The search for a given maximum zone-centre phonon frequency without LO shift among crystals that contain carbon

The aim is to identify which of 8 crystals that contain carbon has a maximum zone-centre phonon frequency without LO shift of 530.69 cm⁻¹, to within 20.00 cm⁻¹. The maximum zone-centre phonon frequency without LO shift is calculated with SCAN in VASP 6.6.1, one candidate at a time. Values of the mean nearest-neighbour distance, obtained in earlier calculations, are available for all candidates and are given below.

<table>
<tr><th>candidate</th><th>structure</th><th>mean nearest-neighbour distance (Å)</th></tr>
<tr><td>CrC</td><td>rock salt</td><td>2.02</td></tr>
<tr><td>Ge5C3</td><td>P-43m</td><td>2.09</td></tr>
<tr><td>TaC</td><td>rock salt</td><td>2.22</td></tr>
<tr><td>VC</td><td>rock salt</td><td>2.07</td></tr>
<tr><td>HfC</td><td>rock salt</td><td>2.31</td></tr>
<tr><td>TiCO4</td><td>Cmmm</td><td>1.70</td></tr>
<tr><td>SiC</td><td>wurtzite</td><td>1.88</td></tr>
<tr><td>SiC</td><td>P-6m2</td><td>1.77</td></tr>
</table>

For crystals that contain carbon, previous results suggest that the mean nearest-neighbour distance and the maximum zone-centre phonon frequency without LO shift tend to move in opposite directions: those with a larger mean nearest-neighbour distance mostly have a lower maximum zone-centre phonon frequency without LO shift. This serves as a guide in the present search. As the first candidate, HfC is calculated, yielding a maximum zone-centre phonon frequency without LO shift of 420.89 cm⁻¹. The result is below the target, which points to a crystal with a smaller mean nearest-neighbour distance. For TaC, with a mean nearest-neighbour distance of 2.22 Å, the value obtained is 531.64 cm⁻¹. The result matches the target of 530.69 cm⁻¹ within the tolerance, so this crystal is identified as the one sought.